Sought: the biaxial strain in the (001) plane that brings the density of CsCdCl3 (cubic perovskite) to 4.04 g/cm³, within 0.01 g/cm³. Each run uses PBEsol in VASP. Runs are restricted to 0, +1, +2 and +3 %, and the search is confined to these settings.

The first run, at 0 %, gives 4.13 g/cm³. It is known that stretching a crystal usually lowers its density. Because the current value is too high, the next run used +2 % and obtained 4.02 g/cm³.

With the target between the results at 0 % and +2 %, the run at +1 % follows and gives 4.08 g/cm³. No setting reaches the target. The neighbouring settings +1 % and +2 % bracket 4.04 g/cm³, but neither result is within the tolerance. The closer one is +2 %, at 4.02 g/cm³, and a straight line between the two results would reach the target at about +1.7 %.